## The share of B replaced by Al at which BN (single layer) reaches a target band gap

At which share of B replaced by Al does the band gap of BN (single layer) come to 3.11 eV? We accept results within 0.07 eV. The calculations use PBEsol in VASP 6.6.1. Only the following settings are possible for the runs: 0, 33.3, 66.7 and 100 %.

The first result, at 0 %, is 4.63 eV.

The search started at one end of the range, and the result was too high. That leaves only the settings on one side. I chose 66.7 % for the next run. The result was 3.31 eV.

The result moved toward the target but fell short. We take a further step, to 100 %, and get 2.98 eV.

66.7 % and 100 % are neighbouring settings. Their results enclose the target of 3.11 eV. Still, both miss the tolerance. The nearer result is for 100 %, at 2.98 eV. A straight line between them meets the target at about 87 %.